Goal: find a crystal among 11 crystals of space group Imm2 with a minimum optical phonon frequency of 35.9 cm⁻¹ ± 2.0 cm⁻¹. Each candidate gets its own PET-OMat-S run in UPET 0.3.1.

We already have the bulk modulus for all candidates from earlier calculations:

```json
[
  {"candidate": "AlGa2Sb3", "bulk modulus (GPa)": 47.26},
  {"candidate": "Al2GaIn2As5", "bulk modulus (GPa)": 57.38},
  {"candidate": "Al2GaSbP2", "bulk modulus (GPa)": 65.95},
  {"candidate": "PtGe2Te2Se", "bulk modulus (GPa)": 40.28},
  {"candidate": "Al3In2P5", "bulk modulus (GPa)": 72.95},
  {"candidate": "SiGe4Sn", "bulk modulus (GPa)": 54.04},
  {"candidate": "FeNi2Pt2", "bulk modulus (GPa)": 181.84},
  {"candidate": "NbWMo2", "bulk modulus (GPa)": 243.47},
  {"candidate": "Al3SbAs2", "bulk modulus (GPa)": 60.25},
  {"candidate": "Si2Ge3Sn", "bulk modulus (GPa)": 60.37},
  {"candidate": "Al7Sb4P3", "bulk modulus (GPa)": 60.02}
]
```

Guide for the choice: in earlier results for crystals of space group Imm2, those with a higher bulk modulus mostly also have a higher minimum optical phonon frequency. SiGe4Sn goes first and comes out at 60.5 cm⁻¹. That's too high, so next is a crystal with a lower bulk modulus: PtGe2Te2Se, at 40.28 GPa. It gives 36.5 cm⁻¹. That matches the target of 35.9 cm⁻¹, and the search is done after two runs.